## Pressure as a control on the mean nearest-neighbour distance of Al2In (I4/mmm)

For Al2In (I4/mmm), the goal is a mean nearest-neighbour distance of 2.762 Å within 0.006 Å, and the pressure that gives it is sought through PBEsol calculations in GPAW. Only the settings 0, 4, 8 and 12 GPa were available for the runs.

At 4 GPa, the first run yields 2.837 Å. It is known that pressure usually brings the atoms closer together. With the current value too high, this points to 12 GPa, and the result there is 2.765 Å. With this value inside the tolerance, the search stops after two runs.